We wanted to find the pressure at which the lattice parameter a of SiGe (C2/c) came to 7.810 Å, within 0.003 Å, and answered this with PBEsol calculations in GPAW 26.7.0. Runs could be carried out only at 0, 0.5, 1, 1.5 and 2 GPa, so the search was restricted to these settings.

The search started with a run at 0 GPa, which gave 7.859 Å. Given a value that was too high, and given that pressure usually shortens the lattice parameters, the search moved to 1 GPa. The calculation returned 7.827 Å. The linear estimate from the last two runs was about 1.53 GPa. The closest setting available was 1.5 GPa, and it gave 7.812 Å. The result was close enough to 7.810 Å, within the tolerance, and the search stopped here.

For reference, the runs were tabulated as follows, in the sequence in which they were performed.

| pressure (GPa) | a (Å) |
|---|---|
| 0 | 7.859 |
| 1 | 7.827 |
| 1.5 | 7.812 |